We searched 10 crystals that contain sulfur for one with a band gap of 0.40 eV, within 0.06 eV. Each candidate was calculated in turn with HSE06 in PySCF 2.15.1. We took the structures from earlier relaxations with r2SCAN.

The table lists the mean atomic mass of each candidate, which was already known.

```
candidate            mean atomic mass (u)
Pb2SeS (P3m1)                         131
YAgTeS (Pmm2)                          89
VCu3SeS3 (R3m)                         52
AlAgTeS (Pmm2)                         74
SnPb3S4 (Cmmm)                        109
Pb4SeS3 (Pmmm)                        125
Ge4Te2SeS (C2/m)                       82
CuAgS (Cmcm)                           68
CdS (zinc blende)                      72
Rb2S (antifluorite)                    68
```

For crystals that contain sulfur, earlier results show that the band gap is mostly smaller where the mean atomic mass is higher. The search made use of this.

For VCu3SeS3, the first candidate, the band gap is 2.02 eV. To lower the result, we chose YAgTeS, whose mean atomic mass is higher (89 u). This gives 0.70 eV. The value is too high. The next candidate, SnPb3S4, has a higher mean atomic mass of 109 u and gives 0.42 eV. It is therefore the crystal we were looking for. The search took three runs.